**Which of the crystals of space group Cm reaches a chosen formation energy**

Among 16 crystals of space group Cm, we seek a formation energy of -1.221 eV/atom, allowing a deviation of 0.090 eV/atom. Calculations with PBEsol in VASP 6.6.1 proceed one candidate at a time.

Earlier calculations give the volume per atom of each candidate, as the following table lists.

| candidate | volume per atom (Å³) |
|---|---|
| LaTi2RuO6 | 11.8 |
| Y2GaN3 | 15.2 |
| ScAlGaN3 | 12.0 |
| Ga5SbAs2P2 | 22.6 |
| Ga5InSb6 | 29.5 |
| Mg3ZnTe4 | 32.0 |
| Ca2Si2As2PBr3 | 26.1 |
| MgZn6SnO8 | 12.5 |
| Cd4TeSe2S | 28.8 |
| Ba2MgInSiGe | 30.1 |
| ScIn5N6 | 15.3 |
| TaNbO3 | 11.3 |
| Mg5HgTeSe4S | 27.1 |
| ScAl2B5As8 | 16.8 |
| In2AsP | 26.8 |
| Zn3Cd5Se4S4 | 24.2 |

Within crystals of space group Cm, a crystal with a larger volume per atom mostly also has a higher formation energy, according to earlier results. The choice of the next candidate rests on this. We begin with Cd4TeSe2S, which gives -0.506 eV/atom. Since the result exceeds the target, the next candidate has a smaller volume per atom. We take Ga5SbAs2P2 (22.6 Å³) and find -0.286 eV/atom. Contrary to the rule of thumb, Ga5SbAs2P2 takes us further from the target. The volume per atom alone does not decide the outcome, and the search goes on. Since the result exceeds the target, the next candidate has a smaller volume per atom. We take MgZn6SnO8 (12.5 Å³) and find -1.549 eV/atom. The last two results, joined by a straight line, point to a volume per atom of about 15.1 Å³. Of the candidates left, Y2GaN3 (15.2 Å³) comes closest, and its calculation returns -1.189 eV/atom. With this crystal the search reaches its goal. It takes four runs in all.